The question is which of 10 copper-doped crystals has a substitution energy of 0.855 eV, to within 0.200 eV. Candidates are calculated one after the other with PBEsol in VASP. For each candidate, earlier calculations provide the distance to the site's neighbours. They are summarised below.

```
candidate    crystal structure                      defect  mean distance to neighbours (Å)
FeCo3Ni3Pt               P-4m2  Cu-doped, cell of 32 atoms                           2.5548
BaMg2P2                  P-3m1  Cu-doped, cell of 30 atoms                           2.5100
Co9S8                    Fm-3m  Cu-doped, cell of 34 atoms                           2.3935
MgSnAs2                    R3m  Cu-doped, cell of 28 atoms                           2.3478
CaMgSi2O6                 C2/c  Cu-doped, cell of 40 atoms                           2.0944
MgTiAl2O6                P-3m1  Cu-doped, cell of 40 atoms                           2.0513
CaNi4Si2Pb               P-6m2  Cu-doped, cell of 32 atoms                           2.4760
Mg2Zn4Se3S3               P3m1  Cu-doped, cell of 36 atoms                           2.3340
Ir                         fcc  Cu-doped, cell of 27 atoms                           2.7073
Al4RhRu3                 Im-3m  Cu-doped, cell of 32 atoms                           2.6041
```

For copper-doped crystals, the substitution energy has mostly decreased as the distance to the site's neighbours increased in earlier results. The choice of the next candidate follows this pattern. First, Cu-doped BaMg2P2 is examined. Its substitution energy is 2.050 eV. Since the result is too high, a candidate with a larger distance to the site's neighbours is chosen. Cu-doped Ir has a distance to the site's neighbours of 2.7073 Å and gives 0.779 eV. With this result the sought crystal is found. The search is complete.